Data on crystals of space group Aem2: selection by lattice parameter a

A crystal with a lattice parameter a of 7.465 Å, to within 0.050 Å, is to be found among 12 crystals of space group Aem2. Each candidate is calculated in turn with PBEsol in the unnamed code.

The mean atomic mass of each candidate is already known and is listed below.

\begin{tabular}{lr}
\hline
candidate & mean atomic mass (u) \\
\hline
CdCu2SiS4 & 49 \\
GaFe2AgTe4 & 100 \\
In2HgTe4 & 134 \\
VMoSi2Ge2 & 58 \\
CdCu2SiSe4 & 73 \\
ZrCdCu2Te4 & 105 \\
TiZnCu2Se2S2 & 58 \\
Hf3TaSiC & 126 \\
AlGa3SbAsP2 & 62 \\
AlGaAg2S4 & 55 \\
CsErSe3S & 95 \\
CdCu2SiTe4 & 97 \\
\hline
\end{tabular}

Earlier results for crystals of space group Aem2 show that those with a higher mean atomic mass mostly have a larger lattice parameter a. This was used to guide the choice of candidates. For the first candidate, In2HgTe4, a value of 8.821 Å is found. The last value lies above the target. Moving to a lower mean atomic mass, AlGa3SbAsP2 (62 u) is calculated, and 8.028 Å is obtained. With the result too high, CdCu2SiS4 is taken next, as its mean atomic mass of 49 u is lower. It gives 7.469 Å. The target 7.465 Å is thereby met, so this crystal was taken as the one looked for.